## Finding the strain along [001] under uniaxial stress that gives Al2GaInN4 (P-42m) a chosen band gap

The aim of this experiment is to find the strain along [001] under uniaxial stress at which Al2GaInN4 (P-42m) has a band gap of 3.05 eV, with a tolerance of 0.01 eV. The runs use HSE06@PBE in GPAW. All calculations start from structures that were relaxed earlier with PBEsol. Calculations are available only at the following settings: -1.6, -0.8, 0, +0.8 and +1.6 %.

The first run, at -0.8 %, gives 3.14 eV. The result exceeds the target. With only one run the direction is unclear, so -1.6 % is tried as a second point and gives 3.17 eV. Assuming a straight-line dependence through the last two runs, the target would be met at about +1.60 %. At +1.6 %, the nearest available setting, the result is 3.06 eV. This value satisfies the tolerance, so the protocol stops at this point.